The elastic constant C12 of crystals of space group P-3m1 and the search for a target value

Which of 8 crystals of space group P-3m1 has an elastic constant C12 of 37.8 GPa, within 4.0 GPa? This is found by calculations with PET-MAD-S 1.6+D3(BJ) in UPET 0.3.1, one candidate at a time.

The volume per atom of each candidate is known from earlier calculations. The values are listed below.

| candidate | volume per atom (Å³) |
|---|---|
| Ca2NF | 15.31 |
| LiSbS2 | 20.05 |
| Ga2SeS | 22.85 |
| Mg3ZnI8 | 33.16 |
| Sc2AlN3 | 10.13 |
| YGa2N3 | 10.93 |
| Sc2GaN3 | 10.51 |
| Sc2InN3 | 11.56 |

Earlier results for crystals of space group P-3m1 show that those with a larger volume per atom mostly have a lower elastic constant C12. This is used to guide the choice.

For LiSbS2, taken first, an elastic constant C12 of 31.0 GPa is found. This is too low. So a crystal with a smaller volume per atom is taken next: Sc2InN3, with 11.56 Å³. It gives 105.9 GPa. This is too high. So a crystal with a larger volume per atom is taken next: Ca2NF, with 15.31 Å³. It gives 49.1 GPa. Among the untried candidates, none has a volume per atom between 15.31 Å³ and 20.05 Å³. This interval is where the wanted crystal is expected, given the results so far and the search rule. The search is therefore ended without a hit. The closest value was 31.0 GPa, for LiSbS2.